Screening of crystals that contain palladium for a specified elastic constant C44

Among 12 crystals that contain palladium, the crystal with an elastic constant C44 of 59 GPa, within 3 GPa, was searched for by calculating candidates individually with PET-OMat-S in UPET.

Values of volume per atom for each candidate, taken from earlier calculations, are listed below.

```
candidate           volume per atom (Å³)
CoPdSi2Ge2 (R-3m)                 15.609
CoNi4Pd2Pt (P4mm)                 12.639
PdSnSb2 (R3m)                     31.509
NiPd (P-3m1)                      13.279
Ni2PdPt (R-3m)                    13.369
FeCoPd2 (P4/mmm)                  13.548
FeCo2Pd4 (R-3m)                   13.809
InCuAgPd (P3m1)                   17.251
NiPd2PtGe2 (P-6m2)                14.753
LiIn2Pd (Heusler)                 18.148
Fe3Pd3Pt2 (P-4m2)                 14.350
GaPd2 (P-62m)                     15.098
```

The selection relied on a trend seen in earlier results for crystals that contain palladium, in which a larger volume per atom usually accompanies a lower elastic constant C44.

The initial candidate was InCuAgPd, whose elastic constant C44 came out at 37 GPa.

With the result below the target, the search moved to FeCoPd2, whose volume per atom is smaller at 13.548 Å³, and obtained 103 GPa.

Linear estimation from the two most recent results points to a volume per atom of about 16.017 Å³. Among the remaining crystals, CoPdSi2Ge2, with 15.609 Å³, is closest and gave 46 GPa.

A straight line through the last two results places the target at a volume per atom of about 15.139 Å³. Of the remaining candidates, GaPd2 (15.098 Å³) comes closest, and it gave 59 GPa.

As the value lies within the tolerance, this is the crystal sought, found after four runs.